To find a crystal among 13 crystals of three elements with an effective electron mass of 0.43 mₑ (within 0.03 mₑ), candidates were calculated one after another at the revTPSS level using VASP 6.6.1. The crystal structures used in these calculations had previously been relaxed at the PBE level. The following table collects the band gaps of the candidates, which are known from earlier calculations.

| candidate | band gap (eV) |
|---|---|
| K2AgBi (Cmcm) | 0.787 |
| CaMn2O4 (Fddd) | 1.669 |
| B3P2N (P3m1) | 0.354 |
| Si3GeO8 (Cmmm) | 3.765 |
| Hf3Si3N8 (Imm2) | 1.353 |
| SnPbCl4 (Pmn2_1) | 3.302 |
| Al3As2P (P3m1) | 1.399 |
| MgZn2O3 (P3m1) | 1.145 |
| Si3SnO8 (Cmmm) | 3.231 |
| LaAlO3 (cubic perovskite) | 3.399 |
| CdSn2O5 (Cmcm) | 0.393 |
| HfSi3O8 (Cmmm) | 3.432 |
| Si3CO8 (Cmmm) | 2.050 |

Earlier results for crystals of three elements show that those with a larger band gap mostly have a larger effective electron mass. This guides the choice among the candidates.

1. For the first candidate, MgZn2O3, the calculation gives 0.19 mₑ.
2. With the result below the target, we turned to Si3CO8, whose band gap of 2.050 eV is larger, and found 0.48 mₑ.
3. On a linear estimate, the target should be met at a band gap near 1.894 eV. CaMn2O4, with a band gap of 1.669 eV, is the nearest of the remaining crystals and gives 1.26 mₑ.
4. For CaMn2O4, the result moved away from the target rather than toward it, indicating that more than the band gap is at play. As the result is too high, Hf3Si3N8 was taken next because of its smaller band gap, 1.353 eV, and it gives 0.44 mₑ.

This matches the target of 0.43 mₑ within the tolerance, so this crystal is the one in question.